To find the pressure giving Cs2PtCl6 (Fm-3m) a band gap of 1.70 eV (tolerance 0.02 eV), a series of PBEsol calculations was run in Quantum ESPRESSO 7.5. Runs are limited to 0, 1, 2, 3 and 4 GPa.

At 0 GPa, the calculated value is 1.94 eV. Starting from an end setting gave a result that is too high. The search therefore proceeds in the one direction left open, to 2 GPa, where the result is 1.70 eV. This meets the target of 1.70 eV within the tolerance, and the search stops here.